Target minimum direct gap of Ga2O3 (C2/m) and the corresponding strain along [010] under uniaxial stress

Calculations with r2SCAN in VASP were used to find the strain along [010] under uniaxial stress at which Ga2O3 (C2/m) attains a minimum direct gap of 2.771 eV, within 0.009 eV. Only the values 0, +1.2, +2.4 and +3.6 % can be sampled in the calculations.

The search was begun at +2.4 %, where 2.839 eV was obtained.

The result exceeds the target. Since one run cannot indicate the direction, a further run was made at +1.2 %, which yielded 2.901 eV.

A straight line through the last two runs reaches the target at about +3.7 %. The nearest available setting, +3.6 %, gave 2.770 eV.

As this falls within the tolerance, no further settings were examined.

A complete list of the runs, arranged in order of execution, is given in the following table.

```
strain (%)	minimum direct gap (eV)
2.4	2.839
1.2	2.901
3.6	2.770
```